The question is which of 17 point defects in crystals that contain zinc reaches a substitution energy of 2.314 eV, to within 0.300 eV. Each candidate is calculated in turn using r2SCAN in the unnamed plane-wave code.

Earlier calculations provide the distance to the site's neighbours of each candidate, as listed below.

```
candidate    crystal structure                      defect  mean distance to neighbours (Å)
ZnCN2                    I-42d  As-doped, cell of 32 atoms                             1.79
ZnAg6Si                   Pmm2  Li-doped, cell of 32 atoms                             2.82
Zn2Al7                   P-31m  Ni-doped, cell of 27 atoms                             2.73
MgZnO2                    R-3m   F-doped, cell of 28 atoms                             2.25
ZnGa2SiAs4               I-42m  Ge-doped, cell of 40 atoms                             2.51
Mg5Zn2O7                  C2/m  Al-doped, cell of 42 atoms                             1.97
ZnH4SeN2                  P2_1  In-doped, cell of 32 atoms                             2.37
ZnCuAgSnSe4                I-4  Hf-doped, cell of 32 atoms                             2.53
LaYZn5Pd5                 P3m1  In-doped, cell of 36 atoms                             2.77
Cu2ZnSnSe4                 I-4  Lu-doped, cell of 32 atoms                             2.66
Mg2Zn3O5                   R3m  As-doped, cell of 40 atoms                             2.29
Mg3Zn2O5                I4/mmm  In-doped, cell of 50 atoms                             2.18
ZnO                  rock salt   P-doped, cell of 54 atoms                             2.30
Y2ZnPt                  P4/mmm  In-doped, cell of 32 atoms                             3.32
ZnGeSb2                  I-42d  Te-doped, cell of 32 atoms                             2.74
MgZn3O4                   P3m1   N-doped, cell of 32 atoms                             1.97
MgZnCd2TeS3                 Pm  Tl-doped, cell of 32 atoms                             2.82
```

The next candidate was chosen using a trend from earlier results for point defects in crystals that contain zinc: a larger distance to the site's neighbours mostly goes with a lower substitution energy.

The first calculation, for Al-doped Mg5Zn2O7, gives −0.749 eV. The value lies below the target. The next candidate, As-doped ZnCN2, has a smaller distance to the site's neighbours of 1.79 Å and gives 2.299 eV. The result matches the target of 2.314 eV within the tolerance, so this crystal is the one sought.